A target transverse speed of sound among crystals that contain gallium

Among 14 crystals that contain gallium, which reaches a transverse speed of sound of 2.58 km/s to within 0.10 km/s? Calculations with MACE at the MACE-MPA-0 level, one crystal at a time, decide it.

From earlier calculations, the candidates have the following volumes per atom:

| candidate | structure | volume per atom (Å³) |
|---|---|---|
| MgGa2O4 | Imma | 10.50 |
| Ga8Sb3As3P2 | P3m1 | 25.26 |
| TiAlGa2O6 | R3 | 9.90 |
| Li3NbGa3O8 | R-3m | 10.41 |
| GaAu2BiO4 | P-3m1 | 15.51 |
| GaAuSe2 | R3m | 27.43 |
| Ga3InP4 | Cm | 22.38 |
| TaVBe2Ga2 | P-6m2 | 12.73 |
| AlGaInSb3 | P3m1 | 31.82 |
| Ga4InAs5 | R3m | 24.86 |
| LaGaGe | P-6m2 | 23.45 |
| YScGa2O6 | R3 | 11.66 |
| GaInAg2O4 | C2/m | 13.98 |
| Sc5Ga2N7 | R-3m | 10.94 |

Following earlier results for crystals that contain gallium, in which a larger volume per atom mostly came with a lower transverse speed of sound, the choice is made accordingly.

For AlGaInSb3, the first candidate, the result is 2.10 km/s. Below the target, hence Ga8Sb3As3P2 next, whose volume per atom of 25.26 Å³ is smaller. Result: 2.43 km/s. A straight line through the last two results puts the target at a volume per atom of about 22.28 Å³. Closest among those left is Ga3InP4 (22.38 Å³), which gives 3.05 km/s. By a straight line through the last two results, the target lies at a volume per atom of about 24.56 Å³. The closest remaining crystal, Ga4InAs5 (24.86 Å³), gives 2.29 km/s. The last two results, joined by a straight line, suggest a volume per atom of roughly 23.91 Å³. The remaining candidate nearest to it, LaGaGe at 23.45 Å³, yields 2.54 km/s. The result is within tolerance, so this is the crystal sought, and the search ends after five runs.